Using PBEsol in VASP, we look for the biaxial strain in the (0001) plane that brings the volume per atom of ZrTiN2 (R-3m) to 10.450 Å³, within 0.020 Å³. You may choose only among -1, 0, +1 and +2 %, since no other settings can be run.

A first calculation at 0 % yields 10.571 Å³.

At this point the value is too high. It is known that stretching a crystal usually gives it more volume, so the search moves to -1 %. The result there is 10.447 Å³.

With this result close enough to 10.450 Å³, the search ends after two runs.

For exactly 10.450 Å³, interpolation between the runs gives a setting of about -0.98 %.